We look for the biaxial strain in the (0001) plane at which the in-plane stress of Re (hcp) reaches 14.429 GPa, within 2.000 GPa, using r2SCAN in the unnamed code. We can run at -2.4, -1.2, +1.2 and +2.4 % only.

We start at +1.2 % and obtain 8.395 GPa. The value so far is too low. Since more stretching needs more tensile stress, the next run uses +2.4 %, which gives 15.718 GPa. The target of 14.429 GPa is thus met within the tolerance after two runs.